For ZnS (wurtzite), we look for the biaxial strain in the plane normal to [001] that brings the shortest interatomic distance to 2.326 Å, to within 0.002 Å, using PBE calculations in the unnamed code. For this, the options are -3, -2.4, -1.8, -1.2, -0.6 and 0 %, with nothing outside that list.

At −0.6 %, the first result is 2.349 Å. The current value is too high. It is known that stretching a crystal usually moves its atoms apart, so −1.8 % is the sensible next setting. It gives 2.334 Å. Drawing a straight line through the last two results puts the target near −2.44 %. We run the nearest available setting, −2.4 %, and get 2.327 Å. Close enough to 2.326 Å, so no further runs are needed.

For reference, the runs described so far are collected below in the order in which they were made.

| strain (%) | shortest distance (Å) |
|---|---|
| −0.6 | 2.349 |
| −1.8 | 2.334 |
| −2.4 | 2.327 |